### Search over the share of Ta replaced by Fe for a specified lattice parameter a in Ta (bcc)

Target: a lattice parameter a of 3.18 Å for Ta (bcc), within 0.02 Å. The setting varied is share of Ta replaced by Fe, and each run is carried out with r2SCAN in GPAW. The permitted settings are fixed at 0, 25, 50 and 75 %, and no other values can be requested.

The search begins with a run at 50 %. The result is 3.07 Å. The result falls short of the target. To establish the direction, a further run is made at 25 %, returning 3.17 Å. That is within the tolerance of the target value, and no further runs are needed.